# Searching crystals that contain copper for a target density

This search covers 12 crystals that contain copper. The goal is a density of 8.77 g/cm³, within 0.20 g/cm³. Each candidate is calculated in turn with SevenNet-l3i5 in SevenNet.

Below is the mean atomic mass of each candidate, known before the search.

| candidate | structure | mean atomic mass (u) |
|---|---|---|
| Cu5As | R32 | 65 |
| CoCu | NiAs type | 61 |
| CuSnF6 | R-3 | 37 |
| CdCu2SiTe4 | I-42m | 97 |
| CuScO2 | P3m1 | 35 |
| Nb2CuPt | P4/mmm | 111 |
| HfIn2Cu2SnO8 | Imm2 | 56 |
| In3Cu | R-3m | 102 |
| Al2CuAuO4 | P-6m2 | 47 |
| AlCuS2 | P6_3/mmc | 39 |
| KCuBi2O6 | R32 | 62 |
| CuO2 | Fd-3m | 32 |

Among crystals that contain copper, a higher mean atomic mass usually goes with a higher density. The search uses this to pick the next candidate.

First, HfIn2Cu2SnO8 is calculated. It gives 7.01 g/cm³.

The value falls short of the target. The search moves to a higher mean atomic mass. Cu5As has 65 u and gives 8.59 g/cm³.

The result is within the tolerance of the target. This crystal is the answer, found after two runs.